The question was which share of Ga replaced by Ge brings the maximum gap near the Fermi level of Ga2O3 (C2/m) to 0.8 eV, give or take 0.1 eV. I answered it with LDA runs in CP2K 2026.2. The structures were relaxed first, with PBE. These calculations used them as they were. Keep in mind that the settings are limited to 0, 8.33, 12.5 and 25 %.

At 8.33 %, the result was 1.5 eV. The value was too high. With one point I didn't know the direction, so I tried 0 %. That gave 1.8 eV.

A linear estimate from the last two runs puts the target near 27.8 %. I used 25 %, the closest setting available. The result was 0.8 eV. This lies within the tolerance of the target. The search took three runs.

This table sums up the runs above, in order.

| share replaced (%) | max. gap near the Fermi level (eV) |
|---|---|
| 8.33 | 1.5 |
| 0 | 1.8 |
| 25 | 0.8 |